We have 9 films with (11-20) faces. We want one with an ionisation energy of 5.992 eV, give or take 0.100 eV. Each candidate is calculated in turn with WC in SIESTA.

Earlier calculations give the band gap of each candidate. The table lists these values.

```
candidate       crystal structure   film  band gap (eV)
GaInAsP(11-20)                R3m  4.0 Å           1.74
SrCuSb(11-20)            P6_3/mmc  8.9 Å           0.96
ZnSnTeC(11-20)                R3m  3.8 Å           1.31
SnPbSeS(11-20)                R3m  8.4 Å           0.99
LuF3(11-20)                 P-3m1  7.7 Å           6.61
MgSnN2(11-20)               P-6m2  3.7 Å           0.37
AgInTe2(11-20)                R3m  7.0 Å           0.34
Zn2TeS(11-20)                 R3m  6.1 Å           1.85
BaAgAs(11-20)            P6_3/mmc  4.6 Å           0.99
```

Earlier results for films with (11-20) faces show a trend. Those with a larger band gap mostly have a higher ionisation energy. We use this to guide the choice.

1. We start with BaAgAs(11-20). The result is 3.167 eV.
2. We are below the target. We pick a crystal with a larger band gap. That is LuF3(11-20), with 6.61 eV, and it gives 8.344 eV.
3. Above the target, so we move to a smaller band gap. Zn2TeS(11-20) (1.85 eV) yields 5.537 eV.

The search ends here without a match. From the results so far and the rule that guided the search, the wanted crystal should have a band gap between 1.85 eV and 6.61 eV. None of the untried candidates has a band gap in that range. The closest result was that of Zn2TeS(11-20), at 5.537 eV.